Selecting among crystals that contain indium by band gap

This section records a search among 11 crystals that contain indium for one with a band gap of 0.944 eV, with a tolerance of 0.080 eV. Candidates are calculated one after another with B3LYP using VASP. The structures used had previously been relaxed with r2SCAN.

The search is guided by the mean atomic mass, known for all candidates and given below.

```
candidate,mean atomic mass (u)
AlGaIn2N4 (Aem2),47.8
CuInS2 (P-4m2),60.6
AlGaIn2N4 (Ama2),47.8
Al2Ga3InN6 (P-4m2),38.5
InAlN2 (P2/m),42.5
In4Cu4Se7S (Imm2),81.1
AlGaIn2Sb4 (Amm2),101.7
AlIn5As3P3 (Cm),76.6
Sc2AlIn3N6 (P2/m),45.4
InCuSe2 (P-4m2),84.1
Ga2InBN4 (P3m1),40.1
```

The choice is guided by earlier results for crystals that contain indium: within that group, those with a higher mean atomic mass mostly show a smaller band gap. For In4Cu4Se7S, the first candidate, the band gap comes out at 1.085 eV. The value is too high. A crystal with a higher mean atomic mass is taken next, InCuSe2 (84.1 u), and gives 1.029 eV. Since the result exceeds the target, AlGaIn2Sb4 is chosen next for its higher mean atomic mass of 101.7 u. Its value is 0.894 eV. This is the crystal sought, as its value is close enough to 0.944 eV.